The task is to find which of 12 crystals of space group Cmc2_1 has a minimum direct gap of 2.010 eV, within 0.080 eV. The minimum direct gap is calculated for one candidate at a time with r2SCAN in GPAW 26.7.0.

The following table lists the formation energy for each candidate, taken from earlier calculations.

| candidate | formation energy (eV/atom) |
|---|---|
| B3P2N | −0.337 |
| Ag2GeS3 | −0.310 |
| Cd3SeS2 | −0.798 |
| Zn3Te2S | −0.686 |
| Mg2HgSe2S | −1.099 |
| RbKSe3 | −0.960 |
| Li2S3 | −0.825 |
| Na2GeS3 | −0.996 |
| Na2SiO3 | −2.506 |
| HfGeTe4 | −0.541 |
| BaSrCdP2 | −1.106 |
| Cs2S3 | −1.016 |

Earlier results for crystals of space group Cmc2_1 show that those with a higher formation energy mostly have a smaller minimum direct gap. The search uses this to choose the next candidate.

The search starts with Ag2GeS3, which gives 1.094 eV.

With the value too low, Li2S3 follows, with a lower formation energy of −0.825 eV/atom. It yields 2.302 eV.

The last two results define a straight line that meets the target at a formation energy of about −0.701 eV/atom. The nearest remaining candidate, Zn3Te2S at −0.686 eV/atom, yields 2.061 eV.

The result is close enough to the target, and the search stops at this crystal.